The aim of this part is to find the biaxial strain in the (0001) plane at which the density of Li3N (P6/mmm) reaches 1.355 g/cm³, to within 0.005 g/cm³, using LDA calculations in SIESTA. Only the settings -2, -1, 0, +1 and +2 % were available for the runs.

At 0 %, the first calculation gives 1.343 g/cm³.

It is known that stretching a crystal usually lowers its density. As the current value was too low, this pointed towards -2 %, and that run returned 1.394 g/cm³.

As the target is somewhere between the results at -2 % and 0 %, a run at -1 %, between the two, was made next, and the result is 1.368 g/cm³.

Neither -1 % nor 0 % meets the tolerance, although the target of 1.355 g/cm³ lies between their results and the two settings are neighbours. The closest result is 1.343 g/cm³, from 0 %. Drawing a straight line between both results gives about -0.5 % for the target.